The aim here is to find the biaxial strain in the (0001) plane for which Ba2TlPCl2 (P-6m2) has a density of 4.263 g/cm³, to within 0.010 g/cm³. Calculations were carried out with MACE 0.3.16 at the MACE-MPA-0 level. Runs are available at 0, +1.5, +3 and +4.5 % and at no other settings.

We began at 0 %, which yields 4.447 g/cm³.

The current value is too high. As stretching a crystal usually lowers its density, the appropriate next setting is +3 %, and this yields 4.267 g/cm³. This meets the target within the tolerance, and the search is therefore complete.